# Finding a crystal with a chosen effective electron mass among crystals of space group Cm

In this exercise we search among 10 crystals of space group Cm for one whose effective electron mass is 0.288 mₑ within 0.010 mₑ. Each candidate is calculated in turn with mBJ in VASP. Before these calculations, the structures were relaxed with PBEsol, a different method. We start from what earlier calculations have already established, namely the band gap of each candidate, given in the table that follows.

```
candidate	band gap (eV)
AlIn2Sb3	0.91
K4AgAuSbAs	1.83
MgZn2Cd3O6	2.18
NaLiAs2Se4	0.71
AlIn2N3	1.60
Mg2CdHgTe4	1.78
GaIn3Sb3As	0.38
AlIn2P3	2.25
MgZn3Hg2S6	2.15
AlIn2As3	1.23
```

Among crystals of space group Cm, earlier results show that a larger band gap mostly goes with a larger effective electron mass. This trend helps us decide which candidate to try next.

Beginning with NaLiAs2Se4, we find 0.124 mₑ. We are below the target and therefore move to a larger band gap. For AlIn2N3, at 1.60 eV, we find 0.196 mₑ. The value lies below the target, so the next candidate should have a larger band gap. We take MgZn3Hg2S6, with 2.15 eV, and obtain 0.286 mₑ. With this result the search ends, since the crystal matches the target of 0.288 mₑ.